We seek a crystal with an elastic constant C44 of 35.5 GPa, within 4.0 GPa, among 13 crystals of the Cu3Au type. Each candidate is calculated in turn with MACE-MPA-0, using MACE.

The table below lists the mean nearest-neighbour distance for each candidate. These values come from earlier calculations.

```
candidate	mean nearest-neighbour distance (Å)
NbZn3	2.79
AgPb3	3.42
MgGa3	2.98
GaPt3	2.79
NbCd3	3.02
Ni3Au	2.62
Ti3Pd	2.85
SrSn3	3.45
AgPt3	2.82
ScPt3	2.84
MnPd3	2.79
Mg3Al	3.10
TiAg3	2.94
```

Among crystals of the Cu3Au type, a larger mean nearest-neighbour distance mostly goes with a smaller value of the elastic constant C44, according to earlier results. The search uses this relation.

First, NbZn3 is examined. Its elastic constant C44 is 116.7 GPa. The result is above the target. Moving to a larger mean nearest-neighbour distance leads to AgPb3, whose mean nearest-neighbour distance is 3.42 Å. The calculation gives 10.9 GPa. Too low a value calls for a smaller mean nearest-neighbour distance. The candidate Mg3Al, with 3.10 Å, is calculated next and gives 27.4 GPa. A linear estimate from the last two results places the target near a mean nearest-neighbour distance of 2.94 Å. The closest remaining candidate is TiAg3, at 2.94 Å. Its result is 37.1 GPa. This crystal meets the target of 35.5 GPa within the tolerance. Four runs were needed in total.